The search covers 9 crystals of 5 elements, with a target Debye temperature of 670.97 K and a tolerance of 9.00 K. The Debye temperature of one candidate at a time is calculated with PET-OMAD-S in UPET. Values of mean nearest-neighbour distance for all candidates are available from previous calculations:

```
candidate      structure  mean nearest-neighbour distance (Å)
Sc2AlGaB2N6           Cm                                 1.73
Ti4PdPt3SiSn3        R3m                                 2.58
Cd3Hg3TeSe2S3       P31m                                 2.57
AlGaIn2Sb2As2         Cm                                 2.57
AlGa2In2SbAs4         Cm                                 2.50
Cu2HgSnSeS3           Cm                                 2.34
Si6GeSn2PbC6          Pm                                 2.01
Li2YSbTe3Se           Pm                                 2.80
Cs2InAgBr3Cl3       Cmcm                                 2.82
```

In earlier results for crystals of 5 elements, the Debye temperature is mostly lower when the mean nearest-neighbour distance is larger. This relation is used to select the next candidate.

First, Cd3Hg3TeSe2S3 is calculated. Its Debye temperature is 160.13 K. With the result too low, the search turns to a smaller mean nearest-neighbour distance. Sc2AlGaB2N6, with 1.73 Å, gives 665.88 K. At 665.88 K, the result for Sc2AlGaB2N6 meets the target. In total, two runs were made.